**A screen of single layers for a chosen effective electron mass**

Here the aim was an effective electron mass of 0.178 mₑ, within 0.020 mₑ, among 10 single layers. Each candidate was calculated in turn at the PBEsol level in GPAW. As a starting point, the following table gives the band gap of each candidate from earlier calculations.

| candidate | band gap (eV) |
|---|---|
| Ta2BiPS4O4 | 2.26 |
| InGe2SbS5 | 0.71 |
| SrBiTe2F | 0.82 |
| Pb8Se5S3 | 1.21 |
| In2SbI | 1.08 |
| CdBiS2Cl | 1.25 |
| SrIBr | 4.43 |
| InSiTeS2 | 1.53 |
| Ta2BiSbS4O4 | 2.11 |
| W3MoO8 | 1.28 |

The choice of the next candidate was based on earlier results for single layers, in which a larger band gap mostly accompanies a larger effective electron mass.

1. Starting with CdBiS2Cl, we obtain an effective electron mass of 0.203 mₑ.
2. Being too high, the value calls for a smaller band gap. For In2SbI, with 1.08 eV, the result is 0.086 mₑ.
3. Being too low, the value calls for a larger band gap. For Pb8Se5S3, with 1.21 eV, the result is 0.127 mₑ.

With the results in hand and the search rule applied, the wanted crystal is expected to have a band gap between 1.21 eV and 1.25 eV. Among the candidates not yet tried, none lies in that range, and the search therefore ends here. The closest value was found for CdBiS2Cl, namely 0.203 mₑ.